The question is at which share of Pb replaced by Mg the maximum zone-centre vibration frequency of PbS (rock salt) reaches 304.4 cm⁻¹, within 10.0 cm⁻¹. Calculations with PBEsol in VASP answer it. Calculations are available only at 0, 25, 50, 75 and 100 %, so the answer must be chosen from these settings.

The first run, at 25 %, gives 158.1 cm⁻¹.

The value is below the target. As a single point gives no direction, the next run is at 0 %, which yields 114.7 cm⁻¹.

That step moved away from the target. The search therefore turns to the other side, at 50 %, and obtains 209.6 cm⁻¹.

A linear estimate from the last two results puts the target at about 100 %, so the run is made at 100 %, the closest setting available, and gives 306.7 cm⁻¹.

The target of 304.4 cm⁻¹ is thereby reached within the tolerance, after four runs in total.